**A target effective hole mass among crystals that contain aluminium**

The question now is which of 14 crystals that contain aluminium has an effective hole mass of 0.37 mₑ, to within 0.03 mₑ. I calculate the effective hole mass with r2SCAN in GPAW 26.7.0, one candidate at a time. For the structures I relied on a prior relaxation with PBE, a separate method from the one behind these numbers.

Earlier calculations give me the band gap for each candidate, as follows.

```
candidate   structure  band gap (eV)
AlGa3AsP3          Cm          1.765
Al2GaBAs4          Pm          0.701
Al5InN6            R3          3.371
AlGaIn2N4          Cm          1.119
Al8AsP7          Pmm2          1.802
YAlN2            P3m1          2.357
Al3As2P          P3m1          1.765
AlGa4P5           I-4          1.966
Al2GaSb2As       P3m1          0.467
AlInCdTe4         I-4          1.666
AlGaSbAs           Cm          0.758
Al3As2P        Cmc2_1          2.181
AlInP2          P-4m2          1.947
Al3Ga2InP6       P31m          1.883
```

Earlier results tell me that, for crystals that contain aluminium, the effective hole mass mostly follows the band gap. This guides which candidate I try next. The first candidate is AlGa4P5. It gives 0.25 mₑ. That is too low, so I turn to a crystal with a larger band gap: Al3As2P (Cmc2_1), at 2.181 eV. It gives 0.36 mₑ. This is close enough to the target of 0.37 mₑ, so I stop here with this crystal after two runs.